## Searching crystals of space group P6_3/mmc that contain magnesium for a given maximum zone-centre phonon frequency without LO shift

To find which of 8 crystals of space group P6_3/mmc that contain magnesium reaches a maximum zone-centre phonon frequency without LO shift of 245.93 cm⁻¹ (within 6.00 cm⁻¹), I ran PBEsol in VASP on one candidate after another.

Here is the bulk modulus for each candidate, taken from earlier calculations:

| candidate | bulk modulus (GPa) |
|---|---|
| Mg3Sn | 44.39 |
| MgHfSi | 108.09 |
| RbMgBO3 | 102.84 |
| SrMg2 | 27.23 |
| Li2MgPb | 29.06 |
| BaMg2 | 23.20 |
| CaMg2 | 31.56 |
| Li2MgGa | 31.43 |

Among crystals of space group P6_3/mmc that contain magnesium, a higher bulk modulus has mostly gone with a higher maximum zone-centre phonon frequency without LO shift in earlier results. I relied on that when picking candidates.

For BaMg2, my first candidate, the maximum zone-centre phonon frequency without LO shift is 226.65 cm⁻¹.

That is too low. The next candidate has a higher bulk modulus. It is SrMg2, at 27.23 GPa, and it gives 243.57 cm⁻¹.

So this is the crystal I was looking for.